The search looks among 14 crystals of 5 elements for one with a shear modulus of 36.0 GPa ± 2.0 GPa. Candidates are calculated one by one with PET-OMat-S in UPET.

Earlier calculations already provide the mean nearest-neighbour distance for each candidate. These values are:

| candidate | structure | mean nearest-neighbour distance (Å) |
|---|---|---|
| Ca2Mg2ScHfGe4 | Amm2 | 2.74 |
| Al2Ga2Sb2AsP | Pm | 2.50 |
| SrFeSnAsO6 | R3 | 2.01 |
| Ga3In3SbAs4P | Pm | 2.54 |
| ZrTa2Nb2WN6 | P-6 | 2.09 |
| Al3Ga4InSb6As2 | Pm | 2.61 |
| MnFeCoNi6Pd3 | Pm | 2.51 |
| In6Ni2CuAg3Au3 | R3 | 2.71 |
| Ni2PtIrSi2Ge2 | Pm | 2.37 |
| Ca3Zn6BiAs3P2 | P31m | 2.60 |
| Al5GaAsPN4 | P3 | 1.99 |
| YAl3Ga3InN8 | Pm | 1.96 |
| Al2Ga2SbAs2P | Aem2 | 2.47 |
| Ti3Co2PtSi2Ge | Amm2 | 2.42 |

For crystals of 5 elements, earlier results indicate that the shear modulus is mostly lower where the mean nearest-neighbour distance is larger. The choice of candidates follows this trend. We start with Al5GaAsPN4: 72.4 GPa. Since the value is above the target, the next candidate has a larger mean nearest-neighbour distance: Ni2PtIrSi2Ge2 at 2.37 Å, giving 67.8 GPa. The result exceeds the target. Moving to a larger mean nearest-neighbour distance, we take Al3Ga4InSb6As2 (2.61 Å), which gives 28.3 GPa. A linear estimate from the last two results points to a mean nearest-neighbour distance near 2.56 Å. The closest remaining candidate is Ga3In3SbAs4P, at 2.54 Å, with 28.9 GPa. The result falls short of the target. Moving to a smaller mean nearest-neighbour distance, we take Al2Ga2SbAs2P (2.47 Å), which gives 37.3 GPa. This value matches the target of 36.0 GPa within the tolerance, so the search ends with this crystal.